For ZrTi2TaSi4 (Cmmm), the strain along [100] under uniaxial stress that gives a mean nearest-neighbour distance of 2.6153 Å, within 0.0004 Å, is sought with PBEsol calculations in VASP. Available settings for runs: -1, -0.5, 0, +0.5 and +1 %, and none in between.

The search starts at -1 % and gets 2.6136 Å. It is known that stretching a crystal usually moves its atoms apart. With the current value too low, the next setting is -0.5 %, giving 2.6153 Å. This is within tolerance of the target, 2.6153 Å, and the search ends after two runs.